This section describes a search for the share of In replaced by Ga that brings the mean nearest-neighbour distance of In3AsP2 (P4mm) to 2.58 Å, within a tolerance of 0.01 Å. All runs used PBE in VASP 6.6.1. Only the settings 0, 33.3, 66.7 and 100 % are accessible in these calculations.

The first run, at 0 %, gives 2.62 Å. Because the first run was made at an extreme setting and its value came out too high, the search can move in one direction only. With 33.3 %, the result is 2.58 Å. The result falls within the tolerance, which completes the search after two runs.